## Using the pressure to bring the band gap of SrCaSn2O6 (Fm-3m) to a chosen value

We wanted to find the pressure at which SrCaSn2O6 (Fm-3m) had a band gap of 2.02 eV, give or take 0.03 eV. For that we ran revTPSS in VASP. Only the settings 0, 2.5, 5 and 7.5 GPa are admissible for the calculations.

To begin with we ran at 0 GPa, and the result was 1.62 eV.

That first run, at the outermost setting, gave a value that was too low. Nothing lay past it, so we went the other way to 2.5 GPa, and the result was 1.82 eV.

A straight line through the last two runs reached the target at about 5.0 GPa. The nearest setting available was 5 GPa, and it gave 2.01 eV.

That was within the tolerance, so we stopped there.